Among 12 crystals that contain carbon, which reaches a minimum direct gap of 0.6 eV to within 0.1 eV? GPAW 26.7.0 calculations with PBEsol, one candidate at a time, will tell. Relaxation of the structures had been done earlier, with PBE. The candidates and their known mean atomic mass:

\begin{tabular}{lrr}
\hline
candidate & structure & mean atomic mass (u) \\
\hline
Si7SnC8 & Pm & 26 \\
ScZnInC2 & P-4m2 & 50 \\
Si3Pb2C5 & Cm & 56 \\
MgAl2C2 & P-3m1 & 20 \\
Rb4AuRhC4 & P-3m1 & 69 \\
TiSiCO6 & P2 & 20 \\
SiGeCO6 & P2 & 23 \\
SiGe2Sn3C6 & Cm & 50 \\
SiC2N4 & Cc & 15 \\
MgCdB4C4 & P2/m & 23 \\
HfC & zinc blende & 95 \\
SnC & P6\_3mc & 65 \\
\hline
\end{tabular}

In earlier results for crystals that contain carbon, mean atomic masses and minimum direct gaps mostly move in opposite directions: a higher mean atomic mass, a smaller minimum direct gap. The selection follows this trend.

We start with Si3Pb2C5 and obtain 1.0 eV. Too high, so next comes a crystal with a higher mean atomic mass: Rb4AuRhC4, at 69 u. It gives 0.6 eV. This is the crystal that was looked for. Total: two runs.